For MgGeO3 (R-3), the band gap is to reach 5.530 eV, within 0.004 eV. The thickness of a film with (0001) faces needed for this is found with HSEsol calculations in VASP. Before these calculations, the structures were relaxed with PBEsol. The calculations cover only the settings 4.6, 9.2, 13.8 and 18.3 Å.

A first run is made at 4.6 Å. The result is 4.846 eV. Too low a result at the end of the range leaves only one direction open. The first run gave such a result. The next run therefore uses 13.8 Å. It yields 5.522 eV.

This is closer, but still short of the target. The next run goes on to 18.3 Å. It gives 5.532 eV. With this, the target is reached. Three runs were needed in total.